Among 11 crystals of two elements, a crystal with an elastic constant C11 of 157.3 GPa within 20.0 GPa is sought. The candidates are calculated one after another with PBEsol in the unnamed plane-wave code. As a starting point, the volume per atom of each candidate, as determined in earlier calculations, is shown below.

```
candidate,volume per atom (Å³)
PdSe (P4_2/m),19.5
CoRu (P4/mmm),11.7
InN (rock salt),12.5
Nb3Ni (Pm-3n),15.9
Ga2Au (CdI2 type),17.3
AlHg2 (I4/mmm),20.6
TaMo2 (P4/mmm),16.0
TaV2 (cubic Laves),14.6
Ta2Mo3 (I4/mmm),16.1
NaIn2 (P6_3/mmc),25.8
LuAg (CsCl type),21.5
```

For crystals of two elements, it is known from earlier results that the elastic constant C11 is mostly lower where the volume per atom is larger. This relation served as a guide in the search. The search is begun with CoRu, giving 533.6 GPa. The value is too high, and LuAg, having a larger volume per atom of 21.5 Å³, is therefore examined. It gives 119.1 GPa. The last two results, joined by a straight line, indicate a volume per atom of approximately 20.6 Å³. The candidate closest to this, AlHg2 (20.6 Å³), gives 66.8 GPa. The rule of thumb is not borne out by AlHg2, whose result lies further from the target. Factors other than the volume per atom are evidently involved, and further candidates are calculated. To raise the result, a crystal with a smaller volume per atom is selected: PdSe (19.5 Å³). Its calculation yields 144.6 GPa. This crystal is therefore the one that was sought, and the search was concluded after four runs.